## Looking through crystals of four elements for a crystal with a given formation energy

The task is to find, among 9 crystals of four elements, a crystal with a formation energy of -3.0324 eV/atom, within 0.1000 eV/atom. Each candidate is calculated in turn with PBE in Quantum ESPRESSO 7.5.

For each candidate, the mean nearest-neighbour distance is known from earlier calculations and appears below.

| candidate | structure | mean nearest-neighbour distance (Å) |
|---|---|---|
| YAl2BiO6 | P-3m1 | 1.96 |
| Al2In3Sb3As2 | Imm2 | 2.68 |
| RbCd2Hg2As3 | P-4m2 | 2.88 |
| ZrHf2GeO8 | P2 | 1.99 |
| TiNi3Cu3W | Pmm2 | 2.52 |
| Zr4Mo2NO | P-3m1 | 2.45 |
| Hg2Pb3Se2S3 | R3m | 2.92 |
| Al3In3PN5 | P3m1 | 2.06 |
| LaScAl2O6 | P4/mmm | 2.00 |

In earlier results for crystals of four elements, mean nearest-neighbour distance and formation energy mostly rise together: a larger mean nearest-neighbour distance tends to mean a higher formation energy.

The search begins with Al3In3PN5, which gives -0.3914 eV/atom.

Too high. We move to ZrHf2GeO8, whose mean nearest-neighbour distance is smaller at 1.99 Å, and get -2.9676 eV/atom.

ZrHf2GeO8 meets the target with -2.9676 eV/atom, after two runs.